**A target density sought across crystals of space group R-3m**

This entry documents a search among 11 crystals of space group R-3m for a density of 16.10 g/cm³ (tolerance 0.40 g/cm³), evaluating candidates individually with PBEsol in VASP 6.6.1.

The mean atomic mass, known for all candidates, is given in the table below.

| candidate | mean atomic mass (u) |
|---|---|
| ErTaC2 | 93 |
| ZrV4N5 | 37 |
| Li4AlAgAu2 | 70 |
| Ag5Ge2 | 98 |
| Y2ScInN4 | 49 |
| RuW | 142 |
| SrMnF6 | 32 |
| LaPt2Si | 139 |
| Hf2CO | 96 |
| Ti2Al3 | 35 |
| Si2Ge3 | 55 |

In earlier results for crystals of space group R-3m, the density was mostly higher when the mean atomic mass was higher. This tendency is used to select among the candidates.

Calculated first, Ti2Al3 has a density of 3.60 g/cm³. Too low, so the search moves to a higher mean atomic mass. RuW, with 142 u, gives 16.18 g/cm³. After two runs, RuW is found to meet the target, with 16.18 g/cm³.